At what share of Br replaced by I does the formation energy of CsAuBr3 (I4/mmm) come to -0.9166 eV/atom, within 0.0080 eV/atom? Calculations with SevenNet-l3i5 in SevenNet 0.13.0 answer this. The available settings are limited to 0, 50, 83.3 and 100 %.

Our first try is at 100 %, which gives -0.8371 eV/atom.

The value from the first run, made at one end of the range of settings, is too high. The remaining candidates all lie on one side of it. Taking 83.3 % next, we get -0.8628 eV/atom.

A straight line through the last two runs reaches the target at about 48 %. The nearest setting available is 50 %, which gives -0.9167 eV/atom.

This is close enough to the target, and no further runs are needed.